## Screening of films that contain mercury for minimum direct gap

Among 8 films that contain mercury, a crystal with a minimum direct gap of 1.660 eV within 0.030 eV is sought. The minimum direct gap is obtained for one candidate after another from AM05 calculations in SIESTA. For each candidate, the mean nearest-neighbour distance is already known from previous calculations and is listed below.

| candidate | crystal structure | film | mean nearest-neighbour distance (Å) |
|---|---|---|---|
| ZnHgS2(11-20) | R3m | 4.0 Å | 2.33 |
| HgCdTe2(11-20) | P3m1 | 9.2 Å | 2.78 |
| MgCd2HgSe4(010) | Cm | 8.6 Å | 2.60 |
| CdHgTeSe(11-20) | R3m | 8.9 Å | 2.67 |
| Cd3Hg3Te2Se4(11-20) | – | 7 Å, Se at the surface | 2.71 |
| Cd3Hg3Te2S4(11-20) | – | 7 Å, S at the surface | 2.64 |
| TiHgN2(11-20) | P3m1 | 6.9 Å | 1.92 |
| Hg2TeS(11-20) | R3m | 8.8 Å | 2.58 |

The selection relies on a trend seen in earlier results for films that contain mercury: those with a larger mean nearest-neighbour distance mostly have a smaller minimum direct gap.

Starting with Cd3Hg3Te2S4(11-20), the calculation yields a minimum direct gap of 0.753 eV. Since the result falls short of the target, the next candidate should have a smaller mean nearest-neighbour distance. This is TiHgN2(11-20) (1.92 Å), which gives 1.641 eV. The crystal sought has thus been found after two runs.